## Screening of crystals that contain bismuth for a target elastic constant C12

The question addressed is which of 9 crystals that contain bismuth has an elastic constant C12 of 39.7 GPa, within 3.0 GPa. The elastic constant C12 is calculated one candidate at a time with r2SCAN in VASP. Values of volume per atom from earlier calculations are given below for each candidate.

| candidate | structure | volume per atom (Å³) |
|---|---|---|
| InNiBi | half-Heusler | 21.686 |
| SrMg2Bi2 | P-3m1 | 32.247 |
| Al4Bi2SbAs | P-42m | 28.920 |
| Rb2NbBiO6 | Fm-3m | 14.045 |
| GaBiSO6 | P312 | 11.301 |
| GaIn2Bi2P | I-4m2 | 31.763 |
| Al2InBi3 | P3m1 | 34.553 |
| GaInBi2 | P-4m2 | 35.263 |
| YBi2ClO4 | P4/mmm | 16.746 |

For crystals that contain bismuth, it is known from earlier results that a larger volume per atom mostly goes with a lower elastic constant C12. Candidates are chosen with this in mind. A first calculation was made for GaIn2Bi2P, giving 21.1 GPa. To bring the result up, a candidate with a smaller volume per atom is needed. The next calculation is for Al4Bi2SbAs, with a volume per atom of 28.920 Å³, and gives 39.7 GPa. This is the crystal that was looked for, and no further candidates are examined. In total, two runs were required.